## Search over thickness of a film with (110) faces for the work function of TiTaNb2C4 (P4mm)

Goal: find the thickness of a film with (110) faces at which the work function of TiTaNb2C4 (P4mm) reaches 3.455 eV, within 0.010 eV. Calculated with r2SCAN in VASP. The available settings are 4.4, 6.6, 8.8 and 11.1 Å. Nothing in between can be run.

First run at 4.4 Å: 3.342 eV. The first run used the setting at one end of the range. Its value was too low. Only settings on one side are left, so 8.8 Å is next. It gives 3.549 eV. Bracketed between 4.4 Å and 8.8 Å. At 6.6 Å: 3.448 eV. This meets the target of 3.455 eV. Done after three runs.

The runs above, listed in order:

```
thickness (Å)	work function (eV)
4.4	3.342
8.8	3.549
6.6	3.448
```